The aim of this search is the biaxial strain in the (111) plane that brings the density of GaAl3As4 (P-43m) to 3.79 g/cm³ within 0.01 g/cm³. All runs use SevenNet-l3i5 in SevenNet. Runs are possible only at 0, +1.5, +3 and +4.5 %, so the answer has to come from these settings.

At 0 % I get 3.94 g/cm³.

The value so far was too high. Since stretching a crystal usually lowers its density, I moved to +3 %, on the side this points to, and obtained 3.79 g/cm³. This meets the target within the tolerance, so I concluded the search after two runs.